We search for the pressure at which the volume per atom of Al12CuIr3 (Pmm2) reaches 15.19 Å³ within 0.04 Å³, computing each run with r2SCAN in VASP. The setup permits runs at 0, 2.5, 5 and 10 GPa. No intermediate or further settings enter the calculation.

The first run, at 5 GPa, gives 14.73 Å³. The current value is too low. Since pressure lowers the volume per atom, the search moves to 2.5 GPa, which gives 14.96 Å³. The last two runs define a line that meets the target at roughly 0.0 GPa. We take the nearest setting, 0 GPa, and get 15.21 Å³. This lies within the tolerance, and the search ends after three runs.